Target: a volume per atom of 26.263 Å³ (tolerance 0.007 Å³) for Cd2SeS (P3m1), adjusted through the strain along [0001] under uniaxial stress. Method: PBEsol, GPAW. Within this data set, the setting takes the values 0, +0.5, +1 and +1.5 % only.

The search starts at +0.5 %, with a result of 26.313 Å³. The value obtained so far is too high, and stretching a crystal usually gives it more volume. The search therefore moved to 0 %, where the result is 26.266 Å³. With this result inside the tolerance, the search is complete. It required two runs.